### How to pick, from crystals that contain chlorine, a crystal with a chosen effective hole mass

Using PBEsol in Quantum ESPRESSO, we calculate the effective hole mass of one candidate at a time, looking among 8 crystals that contain chlorine for one that gives 1.3 mₑ within 0.1 mₑ. Here is the minimum direct gap for each candidate, as found in earlier calculations.

\begin{tabular}{lr}
\hline
candidate & minimum direct gap (eV) \\
\hline
Ca2Cl2O (Cmmm) & 3.9 \\
Cs2TeCl6 (Fm-3m) & 2.8 \\
Cs2AgSbCl6 (Fm-3m) & 2.3 \\
Cs2TlBiCl6 (Fm-3m) & 1.8 \\
Rb2TlBiCl6 (Fm-3m) & 1.7 \\
InCl (rock salt) & 1.0 \\
TlCl (Cmcm) & 2.1 \\
AgCl (rock salt) & 3.1 \\
\hline
\end{tabular}

Among crystals that contain chlorine, earlier results show that the effective hole mass is mostly larger when the minimum direct gap is larger. This guides our choice of candidate.

First up is TlCl, for which we obtain 0.4 mₑ. We are below the target, so we go to AgCl, whose minimum direct gap of 3.1 eV is larger. This gives 0.6 mₑ. To bring the value up toward the target, we try Ca2Cl2O, with a larger minimum direct gap of 3.9 eV. The result is 1.3 mₑ. This lies within the tolerance, so the search ends with this crystal.